Calculations with r2SCAN, performed in VASP 6.6.1, are used to determine the thickness of a film with (110) faces at which NaAgO (half-Heusler) attains an ionisation energy of 3.49 eV, within 0.01 eV. Structural relaxation preceded these calculations and was performed with PBE. The admissible settings for a run are limited to 4, 6, 8.1 and 10.1 Å.

The initial run is made at 6 Å and gives 3.93 eV.

Since the value is too high and its dependence on the setting is not yet known, a further run is made at 10.1 Å. It gives 3.49 eV.

As this is within the tolerance of the target value, no further runs were made. The search required two runs.